The aim is to find the share of N replaced by C at which Ta2N (P-31m) has a volume per atom of 13.23 Å³ (within 0.02 Å³), using PBEsol calculations carried out with the unnamed plane-wave code. Runs are restricted to 0, 33.3, 66.7 and 100 %.

At 66.7 %, the initial value is 13.41 Å³.

With the result too high and no direction yet known, a second calculation at 33.3 % gives 13.23 Å³. The result meets the target of 13.23 Å³ within the tolerance, which ends the search.